Matching a target band gap within crystals that contain sulfur

Goal: among 11 crystals that contain sulfur, find one whose band gap is 1.7 eV, allowing 0.1 eV either way. We run LDA in CP2K 2026.2 for one candidate at a time. For each candidate, the formation energy is already known from earlier calculations:

```
candidate    structure  formation energy (eV/atom)
Mg6Te2SeS3        Pmm2                     -1.1495
MgZn2CdSe3S         Cm                     -0.8082
GaS                R3m                     -0.7739
Ca3SO6          P2_1/m                     -2.7205
CdHgSeS           Pmm2                     -0.4111
GaAgSeS            R3m                     -0.1437
Sn5TeS4           I4/m                     -0.3959
ZrSnSe2S2           Pm                     -0.9262
Mo2TeS3          P-3m1                     -0.8178
Zn4TeSeS2         P3m1                     -0.6883
Mg2TeS          Pmn2_1                     -1.0881
```

The choice is guided by a trend seen in earlier results for crystals that contain sulfur: the ones with a higher formation energy mostly have a smaller band gap.

Our first calculation is for GaAgSeS. The result is 0.0 eV.

That is too low. The next candidate, Mg2TeS, has a lower formation energy (-1.0881 eV/atom) and gives 1.5 eV.

Drawing a straight line through the last two points, the target should be near a formation energy of -1.2140 eV/atom. We take Mg6Te2SeS3 (-1.1495 eV/atom), the nearest one left, and get 1.7 eV.

This is close enough to the target of 1.7 eV, so the search ends with this crystal after three runs.